We want to find the biaxial strain in the (010) plane at which Sr2ScNbO6 (Amm2) has a density of 5.11 g/cm³, within 0.02 g/cm³. The runs are done with WC in SIESTA. Keep in mind that calculations are available only at -3, -1.5, 0, +1.5 and +3 %, so the answer has to be one of these settings.

Starting at -3 %, we find 5.32 g/cm³.

So far the result is too high. Recall that stretching a crystal usually lowers its density. Following that, we try -1.5 % next and obtain 5.22 g/cm³.

A straight line through the last two runs reaches the target at about +0.1 %. The nearest available setting is 0 %, which gives 5.12 g/cm³.

This is within the tolerance, so the search stops here.

The following table gathers every run from the steps above, in the order they were made.

```
strain (%)  density (g/cm³)
-3                     5.32
-1.5                   5.22
0                      5.12
```